**Finding the biaxial strain in the (110) plane that gives Au (fcc) a chosen density**

The question here is which biaxial strain in the (110) plane brings the density of Au (fcc) to 19.422 g/cm³ within 0.030 g/cm³. It is answered with EAM calculations in LAMMPS. At settings other than -1.5, 0, +1.5 and +3 %, no runs could be done.

Starting at +1.5 % gives a value of 19.051 g/cm³. Up to this point the value was too low. It is known that stretching a crystal usually lowers its density, so the search moved to -1.5 % and obtained 19.440 g/cm³. This meets the target within the tolerance, which ended the search.